# Finding the strain along [001] under uniaxial stress that gives PdPtTe4 (P2_1/c) a chosen transverse strain

To find where the transverse strain of PdPtTe4 (P2_1/c) equals 0.408 % within 0.090 %, we vary the strain along [001] under uniaxial stress and calculate each setting with PBEsol in VASP. We compute this quantity only at -2.4, -1.2, +1.2 and +2.4 %.

A first calculation at -2.4 % gives 0.887 %.

The value so far is too high. Since a crystal that is stretched in one direction usually shrinks across it, the next run uses -1.2 %, which gives 0.448 %.

We reach the target at -1.2 %, where the calculation gives 0.448 %.